The question to be answered is at which strain along [010] under uniaxial stress the mean nearest-neighbour distance of SrCa3Si8 (C222) reaches 2.5510 Å, within 0.0020 Å. It is answered by calculations with r2SCAN in VASP. Only a limited set of settings is available for the calculations, namely -3.6, -2.4, -1.2 and 0 %.

At 0 %, the calculation yields 2.5730 Å.

It is known that stretching a crystal usually moves its atoms apart. With the current value too high, the setting is therefore moved to -1.2 %, and 2.5617 Å is obtained.

A straight line through the last two runs reaches the target at about -2.3 %. The nearest available setting is -2.4 %, which gives 2.5498 Å.

This value is accepted, as it lies within the tolerance of the target.